The task is to find a volume per atom of 26.03 Å³, within 0.80 Å³, among 11 crystals that contain tin. Candidates are calculated one at a time using mBEEF in VASP. The known mean atomic mass of all candidates is listed in the following table.

| candidate | mean atomic mass (u) |
|---|---|
| Sn4Se5S3 (Cm) | 80 |
| SnS2 (Fd-3m) | 61 |
| SnO2 (P4_2/nmc) | 50 |
| Sn3Te2Se (I4/mmm) | 115 |
| Li4SnO4 (Cmcm) | 23 |
| Be2GeSnAs4 (I-4) | 64 |
| SnSiO4 (I-4) | 35 |
| Sr2TiSnO6 (Fm-3m) | 44 |
| Sn2PbTe3 (P-3m1) | 138 |
| Au2Sn (I4/mmm) | 171 |
| SnSeS (P4/mbm) | 77 |

In earlier results for crystals that contain tin, the mean atomic mass and the volume per atom mostly rose together, with a higher mean atomic mass matching a larger volume per atom. This informs which candidate comes next. Starting with Be2GeSnAs4, we obtain 20.95 Å³. This is too low, so the next candidate has a higher mean atomic mass: Sn4Se5S3, with 80 u. It gives 26.21 Å³. This is within the tolerance, so this crystal is the one sought.